Our target is an effective hole mass of 1.44 mₑ, with a tolerance of 0.10 mₑ, somewhere among 13 crystals of two elements. We calculate the candidates one by one with r2SCAN in VASP. We did not relax the structures with the same method: that step was done with PBE. Earlier calculations have already provided the band gap of these candidates. They are listed here.

<table>
<tr><th>candidate</th><th>structure</th><th>band gap (eV)</th></tr>
<tr><td>RuS2</td><td>Pa-3</td><td>0.76</td></tr>
<tr><td>TiO2</td><td>I4_1/amd</td><td>2.47</td></tr>
<tr><td>Si9Ge</td><td>R3m</td><td>0.77</td></tr>
<tr><td>Si3N4</td><td>P31c</td><td>5.27</td></tr>
<tr><td>Si13Ge3</td><td>Cm</td><td>0.71</td></tr>
<tr><td>Si3N4</td><td>P6_3/m</td><td>4.90</td></tr>
<tr><td>MgTe</td><td>P6_3mc</td><td>3.02</td></tr>
<tr><td>SrF2</td><td>Pnma</td><td>7.84</td></tr>
<tr><td>La2O3</td><td>Ia-3</td><td>3.90</td></tr>
<tr><td>TiO2</td><td>C2/m</td><td>3.13</td></tr>
<tr><td>Si5Ge7</td><td>P3m1</td><td>0.72</td></tr>
<tr><td>SrO</td><td>rock salt</td><td>3.76</td></tr>
<tr><td>Al2O3</td><td>Ia-3</td><td>6.02</td></tr>
</table>

Among crystals of two elements, a larger band gap has mostly gone with a larger effective hole mass in earlier results, and the search uses this to choose the next candidate. First up is Si13Ge3, with a result of 0.20 mₑ. The result is below the target. We move to a crystal with a larger band gap, MgTe at 3.02 eV, and obtain 0.51 mₑ. Too low, so we choose a larger band gap. The next candidate is Si3N4 (P6_3/m) (4.90 eV), which gives 1.03 mₑ. A linear estimate based on the last two results points to a band gap of about 6.38 eV. The nearest candidate still available is Al2O3, with 6.02 eV. It gives 4.03 mₑ. A straight line through the last two results puts the target at a band gap of about 5.05 eV. Of the candidates left, Si3N4 (P31c) comes nearest (5.27 eV), and it gives 1.40 mₑ. That is close enough: Si3N4 (P31c) gives 1.40 mₑ. The search took five runs.